**Finding the share of Al replaced by In that gives Al2O3 (R-3c) the wanted formation energy**

I need the share of Al replaced by In at which Al2O3 (R-3c) has a formation energy of -2.075 eV/atom, with a tolerance of 0.070 eV/atom. To find it I ran MACE-MPA-0 calculations in MACE at several settings. My runs are limited to 0, 25, 50, 75 and 100 %.

At 100 % the result is -1.724 eV/atom. The first run was at the end of the setting range, and its value was too high. With only one direction left, I moved to 50 %, which gave -2.391 eV/atom. A linear estimate from the last two points puts the target near 74 %. I ran the closest setting, 75 %, and got -2.038 eV/atom. This is close enough to the target of -2.075 eV/atom, and the search ends after three runs.